Worked exercise: from a list of 14 crystals of four elements, identify one with a volume per atom of 32.43 Å³, give or take 0.70 Å³. The calculations use PET-MAD-S 1.6+D3(BJ) in UPET and are done one by one.

We start from the following table, which gives the known mean atomic mass of each candidate.

| candidate | structure | mean atomic mass (u) |
|---|---|---|
| In10SbAsP8 | Pm | 79.63 |
| TiPtSe2S2 | Cm | 77.50 |
| GaIn2AsP2 | Imm2 | 72.71 |
| GeSn2Se4S2 | Cm | 76.67 |
| Cd2HgTe2Se | Imm2 | 126.60 |
| V2MoSiO10 | P-4 | 27.56 |
| Be2InN2Cl | P-6m2 | 32.72 |
| AlGa3Sb3As | R3m | 84.54 |
| ZrHfBr3Cl5 | P1 | 68.67 |
| Ga2In2Se3S | P3m1 | 79.76 |
| LiAg2BrCl2 | P3m1 | 62.25 |
| GaB7P4N4 | Pmm2 | 20.33 |
| TiSn4Se2S8 | P3m1 | 62.48 |
| Al3GaAs3P | R3m | 50.80 |

Among crystals of four elements, a higher mean atomic mass has mostly gone with a larger volume per atom in earlier results, and this guides which candidate to try. Take V2MoSiO10 first. Its calculated volume per atom is 12.15 Å³. Since the value is too low, we choose AlGa3Sb3As, with a higher mean atomic mass of 84.54 u, and obtain 26.90 Å³. The result is below the target. The next candidate should have a higher mean atomic mass, and Cd2HgTe2Se, at 126.60 u, gives 32.62 Å³. So this is the crystal we were seeking, and no further candidates need be examined.